## Matching a wanted volume per atom within crystals of space group C222

Search over 11 crystals of space group C222 for a volume per atom of 23.6 Å³, within 0.4 Å³. One PET-OMAD-S calculation per candidate, run in UPET 0.3.1. Already available for all candidates is the mean atomic mass:

```
candidate	mean atomic mass (u)
AlGa2In2N5	46.6
Al8Cu3Ir	49.9
NbV2Si6	40.4
ZrTi3O8	30.2
TiV2Si6	35.4
CdHgAs2P2	87.5
ZrHfTi2O8	41.1
ZrTaMo2Si8	57.4
Ti2CO6	22.6
AlGa2In3P6	58.1
Sc2In2GeSnSe8	81.6
```

In earlier results for crystals of space group C222, mean atomic mass and volume per atom mostly rise together: a higher mean atomic mass goes with a larger volume per atom. The next candidate is chosen on that basis.

First candidate: ZrTaMo2Si8, volume per atom 14.2 Å³. Too low, so a crystal with a higher mean atomic mass is next: CdHgAs2P2 (mean atomic mass 87.5 u). It gives 23.4 Å³. The result is close enough to 23.6 Å³, and the search ends with this crystal.